Which biaxial strain in the (100) plane gives GeSe (Pnma) a density of 5.46 g/cm³, within 0.01 g/cm³? We address this with rev-vdW-DF2 calculations in Quantum ESPRESSO 7.5. Calculations are available only at -2.4, -1.6, -0.8 and 0 %.

The initial setting is -2.4 %. It yields 5.61 g/cm³. The result to date is too high. The next step follows from the fact that stretching a crystal usually lowers its density. Setting -1.6 % gives 5.53 g/cm³.

Fitting a straight line to the last two points gives roughly -0.90 %. The nearest setting we can use is -0.8 %. It returns 5.46 g/cm³. This is within the tolerance, so no further run is needed.